# Finding the share of B replaced by C that gives YRu3B2 (P6/mmm) a chosen lattice parameter c

Calculations with PET-OMat-S in UPET are used to answer one question: at which share of B replaced by C does YRu3B2 (P6/mmm) reach a lattice parameter c of 3.034 Å, within 0.002 Å? Only a fixed set of settings can be run: 0, 8.33, 16.67 and 25 %.

Our first run is at 25 %. It yields 2.986 Å. The opening run, at one extreme of the settings, fell short of the target. Because of this, only settings on one side are left. We try 16.67 % next and obtain 2.997 Å. The change helped, yet the target is still ahead. The next run, at 0 %, yields 3.033 Å. We are now within the tolerance, and the search is complete.